At what pressure does the lattice parameter b of In2Ag2Au (Aea2) reach 5.6590 Å, within 0.0080 Å? Calculations with r2SCAN in VASP 6.6.1 answer this. Each run must use one of the listed settings. These are 0, 2, 4 and 8 GPa.

First try: 0 GPa. This gives 5.8254 Å. Our value is too high. Because pressure usually shortens the lattice parameters, the search moves toward 2 GPa. That run gives 5.7759 Å.

A straight line through the last two runs reaches the target near 6.7 GPa. The closest available setting is 8 GPa. It gives 5.6623 Å. The result matches 5.6590 Å within the tolerance. We stop here.